## Maximum zone-centre vibration frequency of Li2S (antifluorite) as a function of share of S replaced by Se

The search determines the share of S replaced by Se at which the maximum zone-centre vibration frequency of Li2S (antifluorite) reaches 466.6 cm⁻¹ to within 3.0 cm⁻¹, using PET-OMAD-S calculations in UPET. The computed data cover only the settings 0, 25, 50, 75 and 100 %.

Initially, at 100 %, the value is 445.6 cm⁻¹.
Since the result at the extreme setting was already too low, the search continues on the one remaining side with 50 %, which gives 480.8 cm⁻¹.
A linear estimate places the target at about 70 %. The run at the nearest setting, 75 %, yields 464.5 cm⁻¹.
This is within the tolerance of the target, and the search ends.